Using PBE in VASP, we look for a crystal with an effective electron mass of 0.708 mₑ, within 0.010 mₑ, among 11 crystals that contain indium. The candidates are calculated one by one.

The following table shows the minimum direct gap for all candidates, known from earlier calculations.

```
candidate    structure  minimum direct gap (eV)
Al4GaIn2As7       Imm2                     0.56
Al2GaIn2N5          Cm                     1.08
ScAlIn2N4         P3m1                     0.91
La2InBiO6        P-6m2                     2.64
In2O3             C2/m                     0.76
In2O3             Ia-3                     0.92
ScGaInN3         P-3m1                     1.16
Ga5InN6             R3                     1.20
Al3In5N8          P3m1                     0.34
ScInSe3           R-3c                     1.06
Sc2AlIn3N6        P2/m                     0.96
```

We pick candidates with one trend in mind. In earlier results for crystals that contain indium, a larger minimum direct gap mostly came with a larger effective electron mass.

1. For Ga5InN6, our first candidate, the calculation gives 0.123 mₑ.
2. The value is too low, so we choose La2InBiO6, which has a larger minimum direct gap of 2.64 eV. The calculation gives 0.703 mₑ.

La2InBiO6 meets the target with 0.703 mₑ, after two runs.